The pressure at which CdHgTeSe (R3m) reaches a target lattice parameter c

The aim is to find the pressure at which the lattice parameter c of CdHgTeSe (R3m) reaches 22.018 Å, to within 0.030 Å. This is determined from calculations with RPBE in GPAW 26.7.0. Results can only be obtained for 0, 1, 2 and 3 GPa.

A first run at 0 GPa yields 22.577 Å. At this stage the result is too high. It is known that pressure usually shortens the lattice parameters, so the search moved to 1 GPa, which gave 22.363 Å. The last two runs, joined by a straight line, reach the target at approximately 2.6 GPa. The next run is therefore at 3 GPa, which gives 22.006 Å. As this is within the tolerance around the target, the search ends.